Using PET-MAD-S 1.6 in UPET, we search for the biaxial strain in the (001) plane at which the mean nearest-neighbour distance of Ti3TaSi4 (Pmmm) comes to 2.601 Å, allowing a deviation of 0.001 Å. We can run the calculation only at 0, +1.5, +3 and +4.5 %.

We begin at +3 % and obtain 2.596 Å. So far the value is too low. Given that stretching a crystal usually moves its atoms apart, the search turns to +4.5 %, where the calculation yields 2.601 Å. The result is close enough to the target of 2.601 Å, so no further run is needed.